Task: find the biaxial strain in the (001) plane that brings the strain normal to the plane of Zn2SiO4 (I-42d) to 1.04 % (tolerance 0.20 %). Method: PBE, program: SIESTA 5.4.2. Only the following settings are available for calculation: -1.5, -0.75, +0.75 and +1.5 %.

A first calculation at +1.5 % returns -1.83 %. The current result is too low. It is known that a crystal that is stretched in a plane usually gets thinner across it. The search therefore moves to -0.75 %, which yields 0.91 %. The tolerance is met, so no further run is needed.